The aim is to find, among 12 crystals that contain ruthenium, a crystal whose formation energy is -1.29 eV/atom within 0.07 eV/atom. Each candidate is calculated in turn with SevenNet-0 in SevenNet. The known mean atomic masses of the candidates are listed below.

| candidate | mean atomic mass (u) |
|---|---|
| YRu2Si2 (I4/mmm) | 69 |
| SrTiRu6Si4 (P6/mmm) | 71 |
| PdRuGe (P4/nmm) | 93 |
| IrRu5 (P-6m2) | 116 |
| CoNiRu (Cm) | 73 |
| Sr2NbRuO6 (P4/mbm) | 47 |
| CoNiPtRu (P4mm) | 103 |
| Na4RuO4 (I4/m) | 29 |
| Zn4CuRu (P6/mmm) | 71 |
| BaRuO3 (cubic perovskite) | 57 |
| AlCoRu2 (P-3m1) | 72 |
| SrCaRu2O6 (P4/mmm) | 43 |

Earlier results for crystals that contain ruthenium show that those with a higher mean atomic mass mostly have a higher formation energy, and this guides the choice.

First up is IrRu5, with a result of 0.03 eV/atom. That is too high, so a crystal with a lower mean atomic mass comes next: CoNiRu, with 73 u. It gives 0.12 eV/atom. The result for CoNiRu moved away from the target, against the rule of thumb, so mean atomic mass is not all that counts. The search goes on. Since the value is too high, Na4RuO4 follows, with its lower mean atomic mass of 29 u. The result is -1.26 eV/atom. It is therefore the crystal that was sought, and no further candidates need checking.